Locating the biaxial strain in the (001) plane at which TiNb2VO8 (Pmmm) attains a given density

The aim was to find the biaxial strain in the (001) plane for which TiNb2VO8 (Pmmm) has a density of 4.972 g/cm³, to a tolerance of 0.020 g/cm³. Calculations were carried out with MACE-MPA-0 in MACE 0.3.16. Runs are available at -1.5, 0, +1.5 and +3 % and at no other settings.

At 0 %, the initial run gave a value of 4.924 g/cm³.
The value obtained so far was too low. Since stretching a crystal usually lowers its density, the next run used −1.5 %, which gave 5.032 g/cm³.
No setting met the tolerance. The target of 4.972 g/cm³ lies between the results for −1.5 % and 0 %, which are neighbouring settings, but neither result is close enough. The nearer of the two is 0 %, with 4.924 g/cm³, and linear interpolation between them places the target at about −0.7 %.